### Finding the pressure that gives GaInAg2S4 (I-4) the wanted mean nearest-neighbour distance

At what pressure does the mean nearest-neighbour distance of GaInAg2S4 (I-4) come to 2.33 Å (within 0.01 Å)? To find out, we ran PET-OMAD-S calculations in UPET 0.3.1. Runs can only be done at the following settings: 0, 1, 2 and 4 GPa.

At 0 GPa, the first calculation gives 2.37 Å.

We know that pressure usually brings the atoms closer together. With the current value too high, that points toward 1 GPa, which comes out at 2.36 Å.

Drawing a straight line through the last two results puts the target near 4.0 GPa. We run the closest setting, 4 GPa, and get 2.33 Å.

This is close enough to the target of 2.33 Å, which ends the search after three runs.